Which of 8 crystals that contain silicon has a band gap of 5.58 eV, within 0.20 eV? We calculated the band gap with PBEsol in GPAW, one candidate at a time. Prior to these calculations, the geometries were relaxed with PBE.

The mean atomic mass of each candidate is already known and is listed below.

| candidate | mean atomic mass (u) |
|---|---|
| CoCuSi2 (Pmn2_1) | 44.66 |
| Pd4SiSn3 (R3) | 101.24 |
| SiCO4 (P321) | 17.35 |
| ZrSiGeO6 (P2) | 31.99 |
| HfSi2SnO8 (Cm) | 40.11 |
| Co2Pt2Si3Ge (Pm) | 83.11 |
| SiGeN2O (Cc) | 28.95 |
| Si3Ge (P2/m) | 39.22 |

Among crystals that contain silicon, a higher mean atomic mass has mostly been found together with a smaller band gap in earlier results, and the selection of candidates was guided accordingly.

The search started with SiGeN2O, whose band gap comes out as 3.63 eV. Since the result is too low, SiCO4, whose mean atomic mass is lower at 17.35 u, was calculated next, giving 5.66 eV. As this value matches the target within the tolerance, the search ends with this crystal, after two runs in total.